Among 12 crystals that contain oxygen, we calculate the band gap of one candidate at a time with optB86b-vdW in VASP 6.6.1, looking for one within 0.20 eV of 1.79 eV.

We can start from earlier results, which give the following values of mean nearest-neighbour distance for the candidates.

```
candidate,structure,mean nearest-neighbour distance (Å)
PbO2,rutile,2.1940
Ba2TiRuO6,Fm-3m,2.1641
HfO2,P4_2/nmc,2.0642
Al3Ga3WO12,R3,1.8985
SnO2,P6_222,1.9438
Ba2TiSnO6,Pmm2,2.1413
NaNbO3,R-3,1.9880
LiWO3,cubic perovskite,2.1031
SiO2,P6_222,1.6194
GeO2,P6_222,1.7691
InAgO2,R-3m,2.1091
TiO2,I4_1/amd,1.9398
```

Past results for crystals that contain oxygen point the way, since a larger mean nearest-neighbour distance in these crystals has mostly come with a smaller band gap.

Our first calculation, for TiO2, gives 2.04 eV. That is too high, so the next pick has a larger mean nearest-neighbour distance: SnO2, at 1.9438 Å. It gives 1.87 eV. This is the crystal we were looking for.